Finding a crystal with a target longitudinal speed of sound among crystals that contain sulfur

The aim is to find, among 13 crystals that contain sulfur, one with a longitudinal speed of sound of 4.609 km/s to within 0.080 km/s. Each candidate is calculated in turn with PBE in VASP. The following table gives the known mean atomic mass for all candidates.

| candidate | structure | mean atomic mass (u) |
|---|---|---|
| Zn4TeSe2S | P3m1 | 72 |
| CaPbS2 | P4/mmm | 78 |
| Zn4S3O | P-43m | 47 |
| Zn2CdS3 | P3m1 | 57 |
| ZnHg2Te2S | Cm | 126 |
| ZnHg2Te2S | P3m1 | 126 |
| Cd3TeSeS | P3m1 | 96 |
| CsAlSO | Imma | 52 |
| Mg2HgTe2S | P3m1 | 89 |
| PdS | P4_2/mmc | 69 |
| Zn4Te2SeS | P3m1 | 78 |
| MgPb2Se2S | P-3m1 | 105 |
| Pb2TeS | P4/mmm | 144 |

Among crystals that contain sulfur, a higher mean atomic mass has mostly gone with a lower longitudinal speed of sound in earlier results, and the search uses this as a guide.

We begin with Cd3TeSeS, which gives 3.445 km/s. To raise the value, the next candidate has a lower mean atomic mass. This is CsAlSO at 52 u, giving 5.015 km/s. Since the value is above the target, we turn to PdS, with a higher mean atomic mass of 69 u. It returns 4.628 km/s. This crystal falls within the tolerance and is therefore the match. The search took three runs.